Calculations with PBE+D3(BJ) in GPAW were used to find the biaxial strain in the (0001) plane that brings the band gap of HfSe2 (CdI2 type) to 0.239 eV within 0.006 eV. Within this data set, the setting takes the values 0, +1, +2 and +3 % only.

The initial calculation at +2 % yields 0.320 eV.

Since the result exceeds the target and one run does not indicate the direction, a second calculation was made at 0 %. It yields 0.242 eV.

With this result inside the tolerance, the search is complete. It required two runs.